For BaZrO3 (cubic perovskite), we search for the uniaxial strain along z that gives a shortest interatomic distance of 2.027 Å, with a tolerance of 0.003 Å. The calculations use PBEsol in the unnamed code. The available settings are -3, -2.4, -1.2 and 0 %. Nothing in between can be computed.

Our starting point is 0 %, with a result of 2.090 Å. The result so far is too high. Since stretching a crystal usually moves its atoms apart, the next run uses -1.2 %, which gives 2.065 Å. A linear estimate from the last two runs points to about -3.02 %. We take -3 %, the closest available setting, and get 2.028 Å. That falls within the tolerance, so the search is finished.